For LaYGa2O6 (P4/mmm), we look for the pressure at which the mean nearest-neighbour distance equals 2.0512 Å within a tolerance of 0.0010 Å. The answer is found by running PBEsol calculations in VASP 6.6.1 at several settings. Runs can be carried out at 0, 2, 4 and 6 GPa and at no other settings.

The initial run is made at 0 GPa and gives 2.0639 Å.

The result up to here was too high. Given that pressure usually brings the atoms closer together, the appropriate next setting was 2 GPa, and it gave 2.0572 Å.

A linear estimate from the last two runs places the target near 3.8 GPa, so the next run is made at the nearest available setting, 4 GPa. It yields 2.0509 Å.

As this lies within the tolerance of the target, the search ended at this point.